# Finding the biaxial strain in the (001) plane that gives La3Al2FeO9 (P4/mmm) a chosen volume per atom

This record follows a search for the biaxial strain in the (001) plane that brings the volume per atom of La3Al2FeO9 (P4/mmm) to 10.66 Å³, within 0.02 Å³. All runs used PBEsol in Quantum ESPRESSO 7.5. Results can be looked up for the settings -3.6, -2.4, -1.2 and 0 %, but not for any intermediate setting.

We start at 0 %, which gives 10.83 Å³.

We know that stretching a crystal usually gives it more volume. With the value too high, the next run uses −2.4 % and gives 10.50 Å³.

Drawing a straight line through the last two results, we expect the target at about −1.2 %. The run at −1.2 %, the nearest setting we can use, gives 10.66 Å³.

The result lies within the tolerance, and no further runs are needed.

Here are all the runs from this section, in the order they were made.

```
strain (%)  volume per atom (Å³)
0                          10.83
−2.4                       10.50
−1.2                       10.66
```